The task is to find, among 13 crystals that contain molybdenum, a crystal with a linear thermal expansion coefficient at 300 K of 16.9 ×10⁻⁶/K, within 0.1 ×10⁻⁶/K. Candidates are calculated one at a time with PET-OMAD-S in UPET. For each candidate, the bulk modulus from previous calculations is given in the table below.

| candidate | bulk modulus (GPa) |
|---|---|
| NbMo2 (I4/mmm) | 224 |
| TiMo2 (I4/mmm) | 191 |
| NiRu2Mo (P-6m2) | 274 |
| AlMoB (Cmcm) | 200 |
| TaMo2 (Fmmm) | 233 |
| Mo6SiGe (Pm-3) | 241 |
| TaMoC2 (P-3m1) | 320 |
| CaMoS4 (I4_1/a) | 42 |
| AlRu2Mo (Heusler) | 252 |
| Ta3Mo (Fm-3m) | 194 |
| TaW2Mo (Pmmm) | 259 |
| VMo (Cmmm) | 217 |
| MoC (WC type) | 324 |

Earlier results for crystals that contain molybdenum show that a higher bulk modulus mostly comes with a smaller linear thermal expansion coefficient at 300 K. This trend guides the choice of candidates. First, TaMo2 is calculated. Its linear thermal expansion coefficient at 300 K is 5.3 ×10⁻⁶/K. The result is too low. The next candidate, CaMoS4, has a lower bulk modulus (42 GPa) and gives 16.9 ×10⁻⁶/K. This matches the target within the tolerance, so this crystal is the one sought.